The aim is to find the pressure at which H9C14NO (P2_1/c) has a lattice parameter b of 6.219 Å, to within 0.020 Å. I use rVV10 in the unnamed code. Available settings: 1.5, 3, 4.5 and 6 GPa. Calculations at other settings are not possible.

I start at 3 GPa and obtain 6.350 Å.
My current result is too high, and pressure usually shortens the lattice parameters. I therefore chose 4.5 GPa and obtained 6.215 Å.
This result lies within the tolerance of the target, and I stop after two runs.